Among 10 films with (010) faces, we want the one that reaches a minimum direct gap of 1.07 eV, within 0.10 eV. We compute the minimum direct gap with PBEsol in Quantum ESPRESSO 7.5, one crystal after another.

We know the mean nearest-neighbour distance of every candidate from earlier calculations. The table shows them.

```
candidate        crystal structure                    film  mean nearest-neighbour distance (Å)
AlGa3As3P(010)                  Cm                   4.0 Å                                 2.35
ZnSiN2(010)                 Pna2_1                  15.6 Å                                 1.79
Ga3InP4(010)                    Cm                   5.9 Å                                 2.36
Ti2N2O(010)                     Cc                   5.1 Å                                 1.86
CsInTe3(010)                P2_1/c                  13.3 Å                                 2.99
Al3Ga2P4N(010)                  Cm                   5.6 Å                                 2.15
K3Se2Cl3O7(010)                  –  8 Å, Se at the surface                                 1.82
CaPbF4(010)                 P2_1/m                   3.8 Å                                 2.26
SiGeO4(010)                 P2_1/c                   4.3 Å                                 1.74
AlIn5As6(010)                   Cm                  19.2 Å                                 2.56
```

Earlier results for films with (010) faces show that those with a larger mean nearest-neighbour distance mostly have a smaller minimum direct gap. We use that to pick which candidate to try.

We begin with Al3Ga2P4N(010) and get 0.73 eV. The result is below the target, so we go for a smaller mean nearest-neighbour distance. With K3Se2Cl3O7(010), at 1.82 Å, we get 2.42 eV. That is too high, so we pick a crystal with a larger mean nearest-neighbour distance: Ti2N2O(010), at 1.86 Å, which gives 1.75 eV. The target is 1.07 eV, and the results plus the guiding rule place the wanted mean nearest-neighbour distance somewhere between 1.86 Å and 2.15 Å. When we check the candidates we have not run yet, none of them has a mean nearest-neighbour distance in that band. The search therefore ends here, with Al3Ga2P4N(010) closest at 0.73 eV.